For WSeS (P-3m1), the minimum direct gap is to be brought to 2.15 eV within 0.02 eV by choosing the strain along [1-100] under uniaxial stress. Runs use GFN1-xTB in tblite 0.8.0. No setting other than -2.4, -1.2, 0, +1.2 and +2.4 % can be run.

Starting at 0 %, the value comes out at 2.07 eV. This falls short, but a single run gives no direction. A second run, at −1.2 %, gives 2.15 eV. That meets the target of 2.15 eV within the tolerance, so no further runs are needed.